At which pressure does the volume per atom of CoGe2 (Cmce) equal 13.991 Å³, within 0.040 Å³? PBEsol calculations in GPAW are used to answer this. Runs are available at 0, 2, 4 and 8 GPa and at no intermediate or further settings.

A first run at 2 GPa results in 13.890 Å³. The result so far is too low. Since pressure lowers the volume per atom, the next run used 0 GPa, which gave 14.072 Å³. The search ends without a setting that fits. Between 0 GPa and 2 GPa, two neighbouring settings, the result passes 13.991 Å³, yet neither is close enough. The best is 0 GPa at 14.072 Å³. Interpolating linearly gives about 0.9 GPa for the target.